Among 15 crystals that contain aluminium, we looked for one with a refractive index at 193 nm of 2.443, allowing 0.060, and evaluated the candidates one by one with PBEsol in GPAW 26.7.0.

For each candidate the band gap is already known from earlier calculations:

```json
[
  {"candidate": "AlAgTe2", "structure": "Amm2", "band gap (eV)": 0.0},
  {"candidate": "Al3B3SbP2N3", "structure": "P31m", "band gap (eV)": 0.5},
  {"candidate": "Al2Mo3", "structure": "P4/mbm", "band gap (eV)": 0.0},
  {"candidate": "AlN", "structure": "wurtzite", "band gap (eV)": 4.1},
  {"candidate": "AlGaAu2Se4", "structure": "I-4", "band gap (eV)": 0.0},
  {"candidate": "ScAl2Ag3O6", "structure": "C2/m", "band gap (eV)": 1.7},
  {"candidate": "AlCuTe2", "structure": "R3m", "band gap (eV)": 0.0},
  {"candidate": "AlAg2BS4", "structure": "I-4", "band gap (eV)": 2.0},
  {"candidate": "Na2AlBS4", "structure": "I-4", "band gap (eV)": 3.6},
  {"candidate": "TiAlCu6", "structure": "Pmm2", "band gap (eV)": 0.0},
  {"candidate": "AlRu", "structure": "CsCl type", "band gap (eV)": 0.0},
  {"candidate": "LuY2AlN", "structure": "P4/mmm", "band gap (eV)": 0.0},
  {"candidate": "Lu5YAl2N2", "structure": "I4/mmm", "band gap (eV)": 0.0},
  {"candidate": "Mn4Al5Co", "structure": "P4/mmm", "band gap (eV)": 0.0},
  {"candidate": "Ti3NbAl12", "structure": "Im-3m", "band gap (eV)": 0.0}
]
```

The choice is guided by earlier results for crystals that contain aluminium, in which a larger band gap mostly came with a higher refractive index at 193 nm.

Starting with AlAgTe2, we obtain 1.261. This is too low, so we turned to a crystal with a larger band gap: AlAg2BS4, whose band gap is 2.0 eV, gives 2.341. Since the result is too low, we chose Na2AlBS4, whose band gap is larger at 3.6 eV, and obtained 2.417. This lies within the tolerance around the target of 2.443, so this crystal is the one sought, found after three runs.